### Searching crystals that contain yttrium for a target effective electron mass

Question: which of 8 crystals that contain yttrium has an effective electron mass of 0.285 mₑ, within 0.030 mₑ? The effective electron mass is calculated one candidate at a time with LDA in FLEUR. All geometries come from a prior relaxation with PBEsol.

Known minimum direct gaps of the candidates, from earlier calculations:

| candidate | structure | minimum direct gap (eV) |
|---|---|---|
| LuYO3 | P3m1 | 4.283 |
| Y2ScGaN4 | R3m | 1.279 |
| YGaInN3 | P3m1 | 1.429 |
| YScO3 | P3m1 | 3.979 |
| YAlGa2N4 | Pm | 1.835 |
| LuYO3 | P2_1/m | 4.255 |
| Y2Se2O | Pnma | 1.552 |
| YInN2 | P3m1 | 0.745 |

Earlier results for crystals that contain yttrium show that those with a larger minimum direct gap mostly have a larger effective electron mass. This guides the choice of the next candidate.

1. The first candidate is YScO3. Its effective electron mass comes out as 0.960 mₑ.
2. The result is too high. Moving to a smaller minimum direct gap, Y2ScGaN4 at 1.279 eV gives 0.289 mₑ.

That is within the tolerance around the target of 0.285 mₑ, so this crystal is the answer. The search took two runs.